**ReMo3Te4S4 (Pm): lattice parameter b controlled by pressure**

At which pressure does ReMo3Te4S4 (Pm) attain a lattice parameter b of 3.276 Å, to within 0.001 Å? This was determined from r2SCAN+D3(BJ) calculations performed with VASP. Calculations are available only at the following settings: 0, 0.5, 1 and 2 GPa.

At 0.5 GPa, the calculation gives 3.282 Å. Because pressure usually shortens the lattice parameters, a value that is too high indicates on which side the target lies. The next run was therefore made at 2 GPa and yielded 3.268 Å. The straight line through the last two points meets the target at roughly 1.14 GPa. We therefore ran 1 GPa, the nearest available setting, and obtained 3.277 Å. The tolerance is thus satisfied, and the search terminates after three runs.

The complete set of runs is given in the following table, ordered as they were performed.

<table>
<tr><th>pressure (GPa)</th><th>b (Å)</th></tr>
<tr><td>0.5</td><td>3.282</td></tr>
<tr><td>2</td><td>3.268</td></tr>
<tr><td>1</td><td>3.277</td></tr>
</table>